The question addressed is which of 12 point defects in crystals that contain phosphorus has a defect formation energy of 1.064 eV, within 0.100 eV. The defect formation energy is calculated one candidate at a time with PET-OMAD-S+D3(BJ) in UPET 0.3.1.

Values of outward shift of the neighbours from earlier calculations are given below for each candidate.

```
candidate,crystal structure,defect,mean outward shift of neighbours (Å)
CuP2,P2_1/c,"P vacancy (5-fold site), cell of 23 atoms",-0.1
Al2In3As2P3,Cm,"In vacancy (site 1 of 3), cell of 29 atoms",-0.5
Al4SbP3,Cm,"P-on-Al antisite (site 4 of 4), cell of 32 atoms",0.0
Ga4As3P,Amm2,"P-on-Ga antisite (next to 4 As), −1.5% biaxial strain in the (001) plane, cell of 48 atoms",-0.1
TaNbP2,Pc,"Ta vacancy, cell of 31 atoms",-0.1
AlGa6P4N3,R3m,"Al-on-Ga antisite (site 2 of 6), cell of 42 atoms",0.0
Al6As3PN2,P31m,"P-on-N antisite, cell of 36 atoms",0.3
AlGa2AsP2,P3m1,"As vacancy, cell of 23 atoms",-0.2
In2AsP,Pmm2,"In vacancy (site 6 of 6), cell of 23 atoms",-0.7
Ca3Ag3AsP2,P-62m,"Ag vacancy, cell of 26 atoms",0.0
Cu3PSe4,Pmn2_1,"Se vacancy (site 3 of 3), cell of 31 atoms",0.3
Al4SbAs2P,Pm,"Al vacancy (next to 3 As and 1 Sb), cell of 31 atoms",-0.3
```

The selection is guided by a trend seen in earlier results for point defects in crystals that contain phosphorus: where the outward shift of the neighbours is larger, the defect formation energy is mostly lower.

A first calculation was made for the Al vacancy in Al4SbAs2P, giving 2.664 eV.

Since the result was too high, the P-on-Al antisite in Al4SbP3 was chosen next for its larger outward shift of the neighbours of 0.0 Å. A value of 2.689 eV was obtained.

The result for the P-on-Al antisite in Al4SbP3 moved away from the target, against the rule of thumb, so the outward shift of the neighbours is evidently not all that counts. The search was continued. Since the result was too high, the P-on-N antisite in Al6As3PN2 was chosen next for its larger outward shift of the neighbours of 0.3 Å. A value of 1.015 eV was obtained.

Since this crystal meets the target, it is taken as the result of the search, which required three runs.